## Finding the biaxial strain in the (0001) plane that gives Si3C (R3m) the volume per atom I want

To find the biaxial strain in the (0001) plane at which Si3C (R3m) has a volume per atom of 15.371 Å³ (within 0.050 Å³), I ran a series of PBE calculations with GPAW. We can run the calculation at -2.4, -1.2, 0, +1.2 and +2.4 % and at no other setting.

At 0 %, the first result is 14.858 Å³. Because stretching a crystal usually gives it more volume, a result that is too low points toward +1.2 %. Running that setting gives 15.121 Å³.

Drawing a straight line through the two most recent points puts the target near +2.3 %, so the next run is at +2.4 %, the closest setting available, and it yields 15.401 Å³. The result is within the tolerance, which ends the search after three runs.